Our task concerns MgZn2O3 (Imm2). We look for the biaxial strain in the (001) plane at which its strain normal to the plane is -2.4 %, within 0.2 %. The calculations use PET-OMAD-S and run in UPET. Only the following settings can be chosen for a run: -1.6, -0.8, +0.8 and +1.6 %.

Our starting point is -1.6 %. There the calculation gives 2.3 %.

The current value is too high. Here the physics helps, since a crystal that is stretched in a plane usually gets thinner across it. The next setting is therefore -0.8 %. It gives 1.2 %.

A linear estimate from the last two runs points to about +1.82 %. We cannot use that exact value. The closest setting is +1.6 %, and it gives -2.5 %.

We have hit the target within the tolerance. The search is over.